Calculations with PET-MAD-S 1.6 in UPET are used to track down the biaxial strain in the (0001) plane at which the density of AlGaAsN (P3m1) comes to 4.85 g/cm³, allowing a margin of 0.01 g/cm³. Because runs can only be performed at -1.6, -0.8, 0, +0.8 and +1.6 %, the question comes down to choosing among these settings.

At 0 %, the opening run comes out at 4.80 g/cm³. So far the result is too low. Physics offers a guide here: stretching a crystal usually lowers its density. Following that hint, the next run uses -1.6 % and yields 4.90 g/cm³.

A linear estimate from the last two runs points to roughly -0.80 %, so the next run uses the nearest available setting, -0.8 %, and yields 4.85 g/cm³. With that, the target of 4.85 g/cm³ is met within the tolerance, and three runs turned out to be enough.